We look for the share of As replaced by Sb that brings the lattice parameter a of Al5As4P (Imm2) to 4.118 Å within 0.010 Å, using PET-OMat-S in UPET. Only 0, 25, 50, 75 and 100 % are available as settings for the runs.

The search begins at 50 %, which gives 4.156 Å.

The result lies above the target. To find the direction, we run at 75 %, which yields 4.228 Å.

Since the step went the wrong way, we go to 25 % on the other side and get 4.089 Å.

No available setting meets the tolerance. The neighbours 25 % and 50 % bracket the target 4.118 Å, and 25 % comes closest with 4.089 Å. Linear interpolation between them puts the target at about 36 %.